For GaAlN2 (Pm), we vary the biaxial strain in the (010) plane and calculate the strain normal to the plane with PBEsol in VASP 6.6.1 until it meets -0.9 %, within 0.1 %. The available runs cover -2.4, -1.2, +1.2 and +2.4 % and no other settings.

The first run, at -2.4 %, gives 1.7 %. The value so far is too high. Since a crystal that is stretched in a plane usually gets thinner across it, the search moves to -1.2 %, which gives 0.8 %. The last two runs, joined by a straight line, point to roughly +1.1 %. At +1.2 %, the nearest available setting, the result is -0.7 %. Continuing in the same direction, we run at +2.4 %, which returns -1.3 %. Between +1.2 % and +2.4 % there is no further setting, and the target of -0.9 % sits between their results. Neither is within the tolerance. The search reports +1.2 % as the closest, at -0.7 %, and estimates by a straight line that the target lies near +1.6 %.